**A target longitudinal speed of sound among crystals of space group F-43m**

Goal: among 8 crystals of space group F-43m, find one whose longitudinal speed of sound is 5.65 km/s within 0.20 km/s. Method: PET-OMat-S calculations in UPET 0.3.1, one candidate after another.

Below, the candidates are listed together with their mean atomic mass, which is known beforehand.

| candidate | mean atomic mass (u) |
|---|---|
| MgTi4CoO8 | 28.76 |
| YMgAuSn | 107.22 |
| AlGa6InSb8 | 95.89 |
| TiGeO4 | 30.75 |
| Co5CuTe8 | 98.50 |
| AlGaRu4O8 | 44.93 |
| Li2CuSb | 49.80 |
| LiNdMgHg | 94.02 |

For crystals of space group F-43m, earlier results give a useful rule: when the mean atomic mass is higher, the longitudinal speed of sound is mostly lower. The choice below follows this rule.

Starting with TiGeO4, we obtain 7.57 km/s. This is too high, so the next candidate should have a higher mean atomic mass. We take AlGaRu4O8, whose mean atomic mass is 44.93 u. It gives 5.89 km/s. From the last two results, a straight line points to a mean atomic mass near 46.96 u. Li2CuSb is nearest among those left, with 49.80 u, and gives 4.19 km/s. No crystal was found. To see why the search stops, compare two facts. First, the results so far and the search rule require a mean atomic mass between 44.93 u and 49.80 u. Second, none of the candidates not yet tried lies in that range. The result nearest to the range was 5.89 km/s, for AlGaRu4O8.